**Selection among crystals of space group Amm2 that contain chlorine by density of states near the Fermi level**

The aim is to identify which of 8 crystals of space group Amm2 that contain chlorine has a density of states near the Fermi level of 0.489 states/eV per atom, within 0.008 states/eV per atom. The density of states near the Fermi level is calculated for one candidate at a time, using PBE in VASP 6.6.1.

The following table gives the volume per atom of each candidate, taken from previous calculations.

\begin{tabular}{lr}
\hline
candidate & volume per atom (Å³) \\
\hline
Ta2Cu2P3Cl3 & 18.168 \\
K2Ta2P3Cl3 & 23.284 \\
Ta2Au2P3Cl3 & 19.591 \\
Li2Ta2P3Cl3 & 18.671 \\
Sr2Zr2Bi3Cl3 & 33.279 \\
Ta2Ag2P3Cl3 & 19.806 \\
Sr2Zr2Sb3Cl3 & 31.552 \\
Na2Ta2P3Cl3 & 20.824 \\
\hline
\end{tabular}

The selection of candidates is guided by earlier results for crystals of space group Amm2 that contain chlorine, in which a larger volume per atom mostly goes with a lower density of states near the Fermi level. The search begins with Li2Ta2P3Cl3. Its density of states near the Fermi level is calculated to be 0.371 states/eV per atom. Since the result falls short of the target, the next candidate should have a smaller volume per atom. Ta2Cu2P3Cl3, at 18.168 Å³, is selected and yields 0.483 states/eV per atom. The value agrees with the target of 0.489 states/eV per atom within the tolerance, so this crystal is the one being looked for.